The task is to find the strain along [001] under uniaxial stress at which MnNiSb (half-Heusler) has a density of 7.81 g/cm³, to within 0.01 g/cm³, using calculations with PBEsol in SIESTA 5.4.2. For this task, the runs have been set up at -1.2, 0, +1.2 and +2.4 % and at no other settings.

At 0 %, where we start, the calculation gives 7.87 g/cm³. Since the value is too high and stretching a crystal usually lowers its density, there is no need to test settings on the other side. The next run, at +1.2 %, produces 7.84 g/cm³. Fitting a straight line through the last two runs, we expect the target at about +2.4 %, so the next run is at +2.4 %, the nearest possible setting. It gives 7.80 g/cm³. The result is within the accepted tolerance, so we can stop.